Target: an electronic permittivity of 9.021 for Sc2AlGaN4 (R3m), within 0.004. The setting varied is pressure, and each run is carried out with PBE in VASP. No intermediate settings are available, as runs are limited to 0, 3, 6 and 9 GPa.

At 3 GPa, the initial run yields 9.051. This is too high, and one run does not show which way to go, so a second run is made at 0 GPa. It gives 9.087. A linear estimate from the last two results puts the target at roughly 5.5 GPa, so the next run is at 6 GPa. It gives 9.023. The result is close enough to 9.021, and the search stops here after three runs.